Using PET-OMat-S in UPET, I searched for the biaxial strain in the (100) plane at which the calculated strain normal to the plane of NbPd3 (I4/mmm) equals 1.074 % to within 0.200 %. Calculations can be carried out only at the following settings: -1.6, -0.8, +0.8 and +1.6 %.

I began at +1.6 % and obtained -1.978 %.

Given that a crystal that is stretched in a plane usually gets thinner across it, and that the value so far was too low, the appropriate next setting was -0.8 %. At this setting I found 1.075 %.

The result agrees with the target within the tolerance, and the search was complete after two runs.